Biaxial strain in the (001) plane as a control on the volume per atom of Mn3ZnN (Pm-3m)

Our target is a volume per atom of 9.908 Å³ for Mn3ZnN (Pm-3m), within 0.020 Å³. We vary the biaxial strain in the (001) plane and calculate each setting with PBEsol in Quantum ESPRESSO 7.5. The answer has to come from a fixed set of settings, because runs are possible only at -3, -2, -1 and 0 %.

Our first setting is 0 %. It gives 10.352 Å³. The value so far is too high. Since stretching a crystal usually gives it more volume, we move to −2 %, which gives 10.045 Å³. We fit a straight line to the last two runs and read off about −2.9 %. The run at −3 %, nearest to that, gives 9.899 Å³. The result matches 9.908 Å³ within the tolerance, which ends the search.

The following table gathers each of these runs in the sequence we performed them.

```
strain (%)	volume per atom (Å³)
0	10.352
-2	10.045
-3	9.899
```